The target is a mean nearest-neighbour distance of 1.893 Å ± 0.001 Å for GaAlN2 (Cm). The required biaxial strain in the (001) plane is found from r2SCAN runs in VASP. Calculations are available only at -2.4, -1.6, -0.8 and 0 %.

A first calculation at 0 % yields 1.902 Å.

With the value too high, the next step follows from physics: stretching a crystal usually moves its atoms apart. Hence -0.8 %, giving 1.897 Å.

A straight line through the last two runs reaches the target at about -1.44 %. The nearest available setting, -1.6 %, gives 1.891 Å.

The neighbouring settings -1.6 % and -0.8 % bracket the target of 1.893 Å, but neither result is within tolerance. The closest is -1.6 %, with 1.891 Å. Linear interpolation between the two reaches the target at about -1.33 %.